## Finding the biaxial strain in the (001) plane that gives TiVSi4 (Amm2) the wanted mean nearest-neighbour distance

I want to know at which biaxial strain in the (001) plane the mean nearest-neighbour distance of TiVSi4 (Amm2) comes to 2.53 Å, within 0.01 Å. To find out, I run PBEsol calculations in GPAW. The settings at which I am able to carry out runs are 0, +1.2, +2.4 and +3.6 %.

The first run, at 0 %, gives 2.47 Å.

My result is too low at this point. Since stretching a crystal usually moves its atoms apart, the next setting should be +1.2 %. It gives 2.49 Å.

If I draw a straight line through the last two results, it meets the target near +3.6 %. I run the closest available setting, +3.6 %, and obtain 2.53 Å.

With this I have reached 2.53 Å within the tolerance, after three runs in all.

For reference, here are all the runs from this section, in the order I carried them out.

```
strain (%)  mean nearest-neighbour distance (Å)
0                                          2.47
1.2                                        2.49
3.6                                        2.53
```